At which biaxial strain in the (11-20) plane does the volume per atom of Zr3O (R-3c) reach 18.03 Å³, within 0.03 Å³? Calculations with HSE06 in the unnamed plane-wave code are used to answer this. Calculations are available at 0, +1, +2 and +3 % and at no other settings.

The first run, at 0 %, gives 17.83 Å³. With the current result too low, the next step follows from the fact that stretching a crystal usually gives it more volume. That step is +2 %, and its value is 18.23 Å³. A linear estimate from the last two results puts the target near +1.0 %. The closest setting that can be used is +1 %, where the result is 18.04 Å³. Since this falls within the tolerance, the search is complete.